### Screening crystals of space group P4mm for a wanted volume per atom

The question is which of 12 crystals of space group P4mm reaches a volume per atom of 15.1 Å³, to within 0.5 Å³. Each candidate is calculated in turn using PBE+D3(BJ) in VASP. Below, the table lists the mean atomic mass of each candidate, which is already known.

| candidate | mean atomic mass (u) |
|---|---|
| CuSnO2 | 53.56 |
| AuSbS2 | 95.71 |
| Sn3PbO4 | 78.42 |
| ScAuO2 | 68.48 |
| Sr2SnPbF8 | 54.43 |
| Ba2InAuCl8 | 72.50 |
| Ba2GaAuCl8 | 68.75 |
| CdPb3O4 | 99.75 |
| Ba2AlAuCl8 | 65.18 |
| Ca2H2BrCl | 32.92 |
| CaSnO2 | 47.70 |
| Ba2SnPbCl8 | 73.68 |

The choice was guided by earlier results for crystals of space group P4mm, among which those with a higher mean atomic mass mostly also have a larger volume per atom.

The first candidate is Sr2SnPbF8, and its volume per atom comes out as 16.4 Å³. This is too high, so a crystal with a lower mean atomic mass is next: CuSnO2, whose mean atomic mass is 53.56 u. It gives 15.3 Å³. This crystal meets the target within the tolerance, which ended the search after two runs.